The aim is to find, among 10 crystals of space group C222, one whose formation energy is −0.6148 eV/atom to within 0.0900 eV/atom. Each candidate is calculated in turn with PBEsol, using VASP 6.6.1. Earlier calculations give the volume per atom of each candidate, listed below.

```
candidate	volume per atom (Å³)
HfTa2VO8	12.819
Sr2AuPd3Ge4	19.797
Pd2SiGe	15.103
AuPdPb8	27.535
Mg5Ga2In	20.513
Ta3Si4As2	14.901
Ti2CrSi6	13.061
Ta3Si2Ge4	15.319
AuPdSn8	24.212
HfW3O8	11.248
```

Past results for crystals of space group C222 point the way: a larger volume per atom has mostly come with a higher formation energy, and the choice follows from that.

The first candidate is AuPdPb8, and its formation energy comes out as −0.0758 eV/atom. The result is too high, so the next volume per atom should be smaller. AuPdSn8 has 24.212 Å³. It gives −0.2107 eV/atom. Following a straight line through the two latest results, we aim for a volume per atom of about 14.258 Å³. That points to Ta3Si4As2 (14.901 Å³), which gives −0.4198 eV/atom. The value lies above the target, and HfTa2VO8, whose volume per atom of 12.819 Å³ is smaller, is tried next. The result is −2.8942 eV/atom. Too low a value calls for a larger volume per atom. The candidate Ti2CrSi6, with 13.061 Å³, is calculated next and gives −0.5722 eV/atom. That fits the target of −0.6148 eV/atom, so this crystal is the answer.